The volume per atom of Zn4SeS3 (P3m1) should come to 19.49 Å³ (tolerance 0.01 Å³). The strain along [0001] under uniaxial stress is varied, and each setting is calculated with LDA in VASP 6.6.1. We can set up runs at -1, 0, +1 and +2 % and at no other setting.

At 0 % the result is 19.39 Å³.

So far the value is too low. Known from physics: stretching a crystal usually gives it more volume. Next run uses +1 % and gives 19.49 Å³.

Target reached, and the search ends after two runs.